Selecting among crystals that contain tantalum by density of states near the Fermi level

The aim is to find, among 12 crystals that contain tantalum, one whose density of states near the Fermi level equals 0.52 states/eV per atom within 0.02 states/eV per atom. Candidates are calculated one at a time with mBEEF, using VASP 6.6.1.

Below, each candidate is listed with its known mean atomic mass.

| candidate | structure | mean atomic mass (u) |
|---|---|---|
| Ta3W2 | I4/mmm | 182 |
| Ta2Al3Co | R-3m | 84 |
| TaPt | P4/nmm | 188 |
| TaMoN | P4/nmm | 97 |
| TaPd | P4/nmm | 144 |
| Ta2P3 | P-6m2 | 91 |
| ZrTaN | P4/nmm | 95 |
| TiTaW2 | Heusler | 149 |
| BaSrTa2O6 | P4/mmm | 68 |
| TaAl3 | I4/mmm | 65 |
| BaCaTa2O6 | P4/mmm | 64 |
| Zr2TiTaN2 | Amm2 | 73 |

For crystals that contain tantalum, earlier results indicate that the density of states near the Fermi level is mostly higher where the mean atomic mass is higher. This trend guides the search.

TaMoN is calculated first and gives a density of states near the Fermi level of 0.44 states/eV per atom.

The value is too low. We therefore turn to TaPd, whose mean atomic mass is higher at 144 u, and obtain 0.51 states/eV per atom.

It is the crystal that was looked for, and the search ends here.